Which strain along [001] under uniaxial stress gives TaNbCo6 (P4/mmm) the density we want?

For TaNbCo6 (P4/mmm), the aim is a density of 11.247 g/cm³, within 0.010 g/cm³. The question is what strain along [001] under uniaxial stress gets there, and PBEsol calculations in VASP answer it. Runs are possible at 0, +1.5, +3 and +4.5 %, and at no other settings.

The first run, at 0 %, gives 11.306 g/cm³. It is well established that stretching a crystal usually lowers its density. Given that the current value is too high, +3 % is the natural next choice, and it yields 11.178 g/cm³. A linear estimate puts the target at about +1.4 %. With +1.5 % as the closest available setting, the calculation returns 11.243 g/cm³. With that, the target of 11.247 g/cm³ is met within the tolerance after three runs.